Dependence of the mean nearest-neighbour distance of FeNi (P4/mmm) on the thickness of a film with (110) faces

Which thickness of a film with (110) faces brings the mean nearest-neighbour distance of FeNi (P4/mmm) to 2.395 Å, within 0.003 Å, was established by successive PBEsol calculations with VASP. Only the settings 3.5, 7, 10.5 and 14 Å can be examined, as the runs are restricted to these values.

The first calculation, at 10.5 Å, gives 2.444 Å.

The result lies above the target. To find out which way to go, a further run at 7 Å was performed, which gives 2.435 Å.

The previous step fell short of the target, so the setting was taken further, to 3.5 Å, where the value is 2.393 Å.

This is close enough to the target of 2.395 Å, and the search ended after three runs.

The complete series of runs, in the order in which it was carried out, is given in the following table.

| thickness (Å) | mean nearest-neighbour distance (Å) |
|---|---|
| 10.5 | 2.444 |
| 7 | 2.435 |
| 3.5 | 2.393 |